**Screening of crystals of space group Cmmm for a specified electronic permittivity**

To determine which of 12 crystals of space group Cmmm has an electronic permittivity of 2.72 (tolerance 0.20), successive PBE calculations were performed in VASP, one candidate at a time.

The band gap of each candidate, as obtained in earlier calculations, appears in the table below.

| candidate | band gap (eV) |
|---|---|
| Ta2O5 | 2.16 |
| HfTeO4 | 1.38 |
| ZrSnO4 | 2.01 |
| ScNbN2O | 1.19 |
| LuTaO4 | 2.63 |
| MgHgF4 | 2.09 |
| Zr2HfTiO8 | 2.49 |
| Zr3GeO8 | 2.26 |
| Mg3ZnO4 | 3.17 |
| Na6BrCl5 | 4.80 |
| HfTiO4 | 2.06 |
| BaCaZr2O6 | 3.14 |

Earlier data for crystals of space group Cmmm suggest that the band gap and the electronic permittivity vary in opposite directions: where the band gap is larger, the electronic permittivity is mostly lower. The choice of candidates followed this pattern. The initial candidate was Ta2O5, whose electronic permittivity came out at 5.45. Since the value was too high, Na6BrCl5 was calculated next, its band gap of 4.80 eV being larger. The result was 2.54. This crystal thus satisfies the target of 2.72 and concludes the search.